The task here is to find the pressure at which Ni3Pd3Si2Ge (P-6) has a mean nearest-neighbour distance of 2.369 Å, allowing 0.003 Å either way. The calculations use SevenNet-l3i5 in SevenNet. I can only run the calculation at the following settings: 0, 4, 8, 12 and 16 GPa.

A run at 12 GPa comes first, and it yields 2.356 Å. My result is too low at this point. Since pressure usually brings the atoms closer together, the next setting should be 4 GPa. It gives 2.384 Å. If I draw a straight line through the last two results, it meets the target near 8.3 GPa. I run the closest available setting, 8 GPa, and obtain 2.369 Å. That is close enough to the target of 2.369 Å, and I stop after three runs.